Question: at what biaxial strain in the (110) plane does the volume per atom of BaZrO3 (cubic perovskite) reach 15.37 Å³, within 0.03 Å³? I answered this with MACE-MPA-0+D3(BJ) calculations in MACE. There are no runs outside -1, 0, +1 and +2 %, so intermediate settings cannot be checked.

I began at 0 % and got 15.17 Å³.

The value so far is too low. Since stretching a crystal usually gives it more volume, the next setting to try is +2 %, which gives 15.56 Å³.

Fitting a line through the last two results puts the target near +1.0 %. I ran the nearest setting, +1 %: 15.37 Å³.

The target was 15.37 Å³, and this result is within the tolerance, which ends the search.